Finding the biaxial strain in the (001) plane at which Ba2TiSnO6 (P4mm) has the desired in-plane stress

At what biaxial strain in the (001) plane does the in-plane stress of Ba2TiSnO6 (P4mm) reach −2.99 GPa, within 0.60 GPa? This is determined by calculations with PET-OMAD-S in UPET 0.3.1. The runs are restricted to the settings -2, -1, +1 and +2 %. Intermediate values cannot be computed.

The first run, at +2 %, gives 5.53 GPa. The value obtained is too high. Physically, more stretching needs more tensile stress. The search accordingly proceeds to +1 %, with a result of 2.89 GPa. A linear estimate through the two latest runs gives about −1.2 %. The run at the nearest setting, −1 %, yields −3.16 GPa. This agrees with the target of −2.99 GPa within the tolerance. The search stops.